Determination of the biaxial strain in the (0001) plane that yields a prescribed volume per atom in RhMo (R-3m)

At which biaxial strain in the (0001) plane does the volume per atom of RhMo (R-3m) come to 14.113 Å³, within 0.030 Å³? This is determined below with PET-OMAD-S in UPET 0.3.1. The settings considered here are restricted to -1, 0, +1 and +2 %.

The first run, at +2 %, yields 14.723 Å³. It is known that stretching a crystal usually gives it more volume. With the current value too high, the calculation was therefore repeated at +1 %, which yielded 14.522 Å³. A straight line through the last two runs reaches the target at about -1.0 %. The nearest available setting, -1 %, gives 14.111 Å³. The result is therefore sufficiently close to the target of 14.113 Å³, and no further runs were needed.

In the table below, the runs are reproduced in the order in which they were made.

<table>
<tr><th>strain (%)</th><th>volume per atom (Å³)</th></tr>
<tr><td>2</td><td>14.723</td></tr>
<tr><td>1</td><td>14.522</td></tr>
<tr><td>-1</td><td>14.111</td></tr>
</table>